NiPt3Si3Ge (Pm): biaxial strain in the (001) plane required for a specified in-plane stress

The in-plane stress of NiPt3Si3Ge (Pm) depends on the biaxial strain in the (001) plane, and MACE-MPA-0 runs in MACE are used to find where it reaches -1.643 GPa, within 0.400 GPa. The set of permitted settings is limited to -1.6, -0.8, +0.8 and +1.6 %.

The search starts at +1.6 %, where the result is 3.307 GPa. The result is too high, and because more stretching needs more tensile stress, the search moves to +0.8 %. This run gives 1.726 GPa. The last two runs define a straight line that meets the target at about -0.90 %. The nearest possible setting, -0.8 %, yields -1.854 GPa. That lies within the tolerance, which ends the search.